Tuning the minimum direct gap of Sn5SeS9 (single layer) through the biaxial strain in its plane

This search aims to find the biaxial strain in its plane at which Sn5SeS9 (single layer) attains a minimum direct gap of 1.23 eV, to within 0.01 eV, using PBEsol calculations in VASP 6.6.1. Only the settings 0, +1, +2 and +3 % were available for the calculations, and any answer must be drawn from them.

A first calculation at 0 % gives 1.12 eV.

With the first run at a limit of the range and its value too low, the search could move in one direction only. It turned next to +1 %, and the result was 1.16 eV.

Following a linear estimate of about +2.8 % from the last two runs, we take the closest available setting, +3 %, which gives 1.23 eV.

This meets the target of 1.23 eV within the tolerance, and the search stops.

The table below lists every run described above, in the order in which it was made.

\begin{tabular}{lr}
\hline
strain (\%) & minimum direct gap (eV) \\
\hline
0 & 1.12 \\
1 & 1.16 \\
3 & 1.23 \\
\hline
\end{tabular}